Search of crystals of space group P-3m1 for a set value of density

A density of 5.42 g/cm³, to within 0.30 g/cm³, is sought among 9 crystals of space group P-3m1. Each candidate in turn is calculated with LDA in Quantum ESPRESSO. The search is guided by the mean atomic mass, known for all candidates and given below.

| candidate | mean atomic mass (u) |
|---|---|
| CaZn2P2 | 47 |
| BaCd2As2 | 102 |
| BaCd2Sb2 | 121 |
| NbBrN | 62 |
| BaCd2P2 | 85 |
| HfMoN2 | 76 |
| Sn3C | 92 |
| CrMoP2 | 52 |
| Hf2AlRu3 | 115 |

Earlier results for crystals of space group P-3m1 show that those with a higher mean atomic mass mostly have a higher density. This trend, which holds for crystals of space group P-3m1, guides the choice of candidates.

Beginning with HfMoN2, the result is 12.00 g/cm³.

The result is above the target, which points to a crystal with a lower mean atomic mass. CrMoP2, whose mean atomic mass is 52 u, gives 6.79 g/cm³.

On a straight line through the two latest results, the target corresponds to a mean atomic mass of about 46 u. Among the remaining candidates CaZn2P2 is nearest, with 47 u. Its value is 4.34 g/cm³.

The search ends here without a result. By the rule applied and the data gathered, the mean atomic mass of the wanted crystal ought to lie between 47 u and 52 u. No remaining candidate has a value in this window. The closest approach was 4.34 g/cm³, for CaZn2P2.